Among 11 films with (11-20) faces, we looked for a band gap of 1.4 eV to within 0.1 eV, calculating one candidate at a time with HSE06 in VASP 6.6.1. The mean nearest-neighbour distance of each candidate was already known from earlier calculations and is listed below.

| candidate | crystal structure | film | mean nearest-neighbour distance (Å) |
|---|---|---|---|
| SrGeTeO6(11-20) | P312 | 5.1 Å | 1.8670 |
| AlBPN(11-20) | P3m1 | 9.5 Å | 1.7119 |
| KZnP(11-20) | P6_3/mmc | 6.1 Å | 2.5678 |
| ZnHgS2(11-20) | R3m | 4.0 Å | 2.3199 |
| MgS(11-20) | wurtzite | 18.1 Å | 2.4176 |
| Ge2TeSe(11-20) | R3m | 4.1 Å | 2.6212 |
| AlCdAsSe(11-20) | R3m | 8.2 Å | 2.4587 |
| AlBN2(11-20) | R3m | 7.1 Å | 1.5876 |
| ZnAlSbTe(11-20) | R3m | 6.5 Å | 2.6250 |
| SrZn2P2(11-20) | P-3m1 | 8.1 Å | 2.5189 |
| GaBN2(11-20) | P3m1 | 8.6 Å | 1.6002 |

Earlier results had shown that, for films with (11-20) faces, the mean nearest-neighbour distance and band gap mostly move in opposite directions, a larger mean nearest-neighbour distance going with a smaller band gap. This informed the choice.

We started with AlBN2(11-20), which gave 3.3 eV.

Too high. The next candidate, ZnHgS2(11-20), had a larger mean nearest-neighbour distance of 2.3199 Å and came out at 2.9 eV.

The value was above the target. We moved to a larger mean nearest-neighbour distance and took ZnAlSbTe(11-20) (2.6250 Å), which gave 1.2 eV.

A straight line through the last two results put the target at a mean nearest-neighbour distance of about 2.5891 Å. The nearest remaining candidate was KZnP(11-20) (2.5678 Å), which gave 1.8 eV.

Since the result was too high, we chose Ge2TeSe(11-20), with a larger mean nearest-neighbour distance (2.6212 Å). Its result was 1.4 eV.

This was the crystal we were looking for, so the search ended after five runs.